Target: a minimum direct gap of 1.882 eV, within 0.100 eV. Candidates: 9 crystals that contain aluminium. Method: WC in GPAW 26.7.0, one calculation at a time.

The mean atomic mass of each candidate is already known:

```
candidate         structure  mean atomic mass (u)
AlGa4As5                I-4                    68
LaAl2BiO6            P4/mmm                    50
AlSiCN                 P3m1                    20
ZnAl2S4              spinel                    35
AlPSe2S2                 C2                    47
Al2BAsP2              I-4m2                    34
MgAl2S4              spinel                    30
CsAlS2                Fd-3m                    56
LaAlO3     cubic perovskite                    43
```

The choice rests on earlier results for crystals that contain aluminium. In these, the minimum direct gap mostly falls as the mean atomic mass rises.

LaAl2BiO6 is calculated first. It gives 3.214 eV. Since the result is too high, the next candidate has a higher mean atomic mass. This is AlGa4As5, with 68 u. Its result: 0.651 eV. A straight line through the last two results puts the target at a mean atomic mass of about 59 u. Of the candidates left, CsAlS2 comes nearest, at 56 u. It gives 1.842 eV. That is close enough to 1.882 eV. This crystal is the answer.